# Finding a crystal with a chosen minimum direct gap among crystals of space group C2/m

Here we search among 11 crystals of space group C2/m for a minimum direct gap of 1.5 eV. A result within 0.1 eV counts as a match. We calculate the candidates one after another with PBEsol in the unnamed code.

The following table gives one value per candidate: its formation energy, as found in earlier calculations.

| candidate | formation energy (eV/atom) |
|---|---|
| Si3GeO8 | −2.51 |
| Si3SnO8 | −2.43 |
| SnPb3Te4 | −0.35 |
| Li2GaBO4 | −1.87 |
| Ca2TaN3 | −1.36 |
| Lu2C2O7 | −2.20 |
| NaBiO3 | −1.17 |
| ScGaO3 | −2.78 |
| Mg2TaN3 | −1.21 |
| Li3Ag5O4 | −0.70 |
| Sc4Al3N7 | −1.68 |

Among crystals of space group C2/m, a higher formation energy mostly goes together with a smaller minimum direct gap, as earlier results show. This gives us a useful hint for choosing the next candidate. Our first choice is NaBiO3, and the calculation gives 1.2 eV. Too low, so next comes Mg2TaN3 with a lower formation energy of −1.21 eV/atom, giving 1.5 eV. We can stop here: this crystal meets the target of 1.5 eV.